Tuning the in-plane stress of FeNi (P4/mmm) through the biaxial strain in the (001) plane

To find the biaxial strain in the (001) plane for which the in-plane stress of FeNi (P4/mmm) equals 2.93 GPa within 0.40 GPa, we run a series of SevenNet-l3i5 calculations in SevenNet 0.13.0. The calculations are limited to a fixed set of settings, namely -2, -1, +1 and +2 %.

The first run, at -2 %, gives -4.96 GPa. It is well established that more stretching needs more tensile stress. With the current value too low, the sensible next choice is -1 %, and it yields -2.26 GPa. A linear estimate from the last two results puts the target near +0.9 %. We therefore run at +1 %, the closest available setting, and obtain 1.83 GPa. A straight line through the last two runs reaches the target at about +1.5 %. The nearest available setting is +2 %, which gives 3.19 GPa. That is within the tolerance, so the search stops here.

The following table brings together each of the runs described above, kept in their original order.

| strain (%) | in-plane stress (GPa) |
|---|---|
| -2 | -4.96 |
| -1 | -2.26 |
| 1 | 1.83 |
| 2 | 3.19 |